**The band gap as a criterion for choosing among crystals of three elements**

Which of 10 crystals of three elements has a band gap of 2.04 eV, within 0.04 eV? The band gap is calculated for one candidate at a time with G0W0@PBE in VASP 6.6.1. A separate relaxation with PBE+D3(BJ) supplied the crystal structures. The mean atomic mass of every candidate is already known. The table lists it.

| candidate | mean atomic mass (u) |
|---|---|
| MgSn3O4 (Amm2) | 56 |
| SiPCl (Ima2) | 32 |
| SiPbP2 (R3m) | 74 |
| Mo3Se2S4 (P1) | 64 |
| WTeSe (P-6m2) | 130 |
| WMo3S8 (Pmm2) | 61 |
| CdSnO2 (P4mm) | 66 |
| ZnSnO2 (I4mm) | 54 |
| Hg3TeS2 (C2) | 132 |
| Al2TeSe (P-6m2) | 65 |

Among crystals of three elements, a higher mean atomic mass has in earlier results mostly gone together with a smaller band gap. The search draws on this tendency.

1. For Hg3TeS2, the first candidate, the calculation yields 1.17 eV.
2. Since the value is too low, the next candidate should have a lower mean atomic mass. For SiPbP2 (74 u), the result is 0.49 eV.
3. For SiPbP2, the value moved the wrong way. So the mean atomic mass does not decide the matter alone. The search proceeds. Since the value is too low, the next candidate should have a lower mean atomic mass. For SiPCl (32 u), the result is 2.71 eV.
4. By a linear estimate from the last two results, the target corresponds to a mean atomic mass near 45 u. The closest remaining candidate is ZnSnO2 (54 u), which yields 2.06 eV.

With this result the target is met within the tolerance. This crystal is the answer, and the search took four runs.